At which biaxial strain in the (010) plane does ScNbPb2O6 (Pmm2) attain a volume per atom of 13.491 Å³ (tolerance 0.030 Å³)? This is addressed with PBEsol calculations performed in VASP 6.6.1. Calculations are available only at the following settings: -3, -2, -1 and 0 %.

At 0 %, the initial calculation yields 13.650 Å³.

The current value is too high. Since stretching a crystal usually gives it more volume, the next run uses -2 % and gives 13.294 Å³.

A straight line through the last two runs reaches the target at about -0.9 %. The nearest available setting, -1 %, gives 13.473 Å³.

This lies within the tolerance, and the search ends.